# How to search films with (010) faces for a target ionisation energy

We have 13 films with (010) faces, and we want to find one with an ionisation energy of 4.5 eV, within 0.1 eV. The ionisation energy is calculated with PBE in GPAW 26.7.0, one candidate at a time. For each candidate, the mean nearest-neighbour distance is already known from earlier calculations. The table that follows lists them.

| candidate | crystal structure | film | mean nearest-neighbour distance (Å) |
|---|---|---|---|
| ZnSiN2(010) | Pna2_1 | 15.8 Å | 1.808 |
| InI(010) | – | 12 Å, In at the surface | 3.321 |
| Si2N2O(010) | Cmc2_1 | 8.3 Å | 1.663 |
| Ga5InAs6(010) | Cm | 6.2 Å | 2.503 |
| Ge4SnTe4S(010) | Cm | 4.2 Å | 2.706 |
| Cu2SnS3(010) | Cc | 5.8 Å | 2.307 |
| Cd2SnO4(010) | Pbam | 15.2 Å | 2.128 |
| Al2GaSbAs2(010) | Cm | 8.4 Å | 2.505 |
| MgSiP2(010) | Pna2_1 | 4.0 Å | 2.243 |
| Mg2Cd3Te4Se(010) | Cm | 6.9 Å | 2.718 |
| Si3Ge3SnC(010) | Cm | 3.8 Å | 2.141 |
| HfSnO4(010) | Pnc2 | 7.3 Å | 2.013 |
| AlGaInAs3(010) | Imm2 | 10.4 Å | 2.513 |

Earlier results for films with (010) faces show that those with a larger mean nearest-neighbour distance mostly have a lower ionisation energy. We can use this to guide our choice among the candidates.

To begin, we calculate Cu2SnS3(010) and obtain an ionisation energy of 4.9 eV. To bring the value down, a crystal with a larger mean nearest-neighbour distance is needed. Al2GaSbAs2(010), with a mean nearest-neighbour distance of 2.505 Å, gives 5.1 eV. The result for Al2GaSbAs2(010) moved away from the target, against the rule of thumb. So the mean nearest-neighbour distance is not all that matters here. We continue the search. Since the value exceeds the target, the next candidate should have a larger mean nearest-neighbour distance. The calculation for Ge4SnTe4S(010), whose mean nearest-neighbour distance is 2.706 Å, gives 4.8 eV. Joining the last two results with a straight line points to a mean nearest-neighbour distance near 2.907 Å. We choose Mg2Cd3Te4Se(010), whose mean nearest-neighbour distance of 2.718 Å is closest, and get 5.5 eV. This is further from the target than before, which the rule of thumb did not predict for Mg2Cd3Te4Se(010). Clearly, other things besides the mean nearest-neighbour distance play a part. We keep searching. To bring the value down, a crystal with a larger mean nearest-neighbour distance is needed. InI(010), with a mean nearest-neighbour distance of 3.321 Å, gives 4.4 eV. That is within the tolerance, which means we have found the crystal we wanted.